# Searching crystals of space group Amm2 for a target Fermi velocity

Which of 8 crystals of space group Amm2 has a Fermi velocity of 4.1 ×10⁵ m/s, to within 0.1 ×10⁵ m/s? We calculate the Fermi velocity one candidate at a time with PBEsol in SIESTA 5.4.2.

From earlier calculations, the candidates have the following volumes per atom.

| candidate | volume per atom (Å³) |
|---|---|
| TiCrH | 9.80 |
| ZrTiGe2 | 17.32 |
| TiNbGe2 | 16.31 |
| YVCoAu | 18.26 |
| LaHfCoAu | 20.11 |
| LaTaCoAu | 20.02 |
| HfTiGe2 | 17.13 |
| LaTiCoAu | 19.04 |

Earlier results for crystals of space group Amm2 show that those with a larger volume per atom mostly have a lower Fermi velocity. This guides the choice of candidates.

1. Our first choice is LaHfCoAu, with a result of 3.5 ×10⁵ m/s.
2. This is too low, so we go to a crystal with a smaller volume per atom: ZrTiGe2, whose volume per atom is 17.32 Å³. It gives 3.5 ×10⁵ m/s.
3. Since the value is too low, we move to TiNbGe2, which has a smaller volume per atom (16.31 Å³). The result is 5.7 ×10⁵ m/s.
4. A linear estimate from the last two results places the target near a volume per atom of 17.04 Å³. The closest remaining candidate is HfTiGe2, with 17.13 Å³. It gives 3.9 ×10⁵ m/s.

The search ends here without a match. Going by the results so far and the rule that guided the search, the crystal we want should have a volume per atom between 16.31 Å³ and 17.13 Å³, but none of the candidates we have not yet tried falls in that range. The closest result was that of HfTiGe2, at 3.9 ×10⁵ m/s.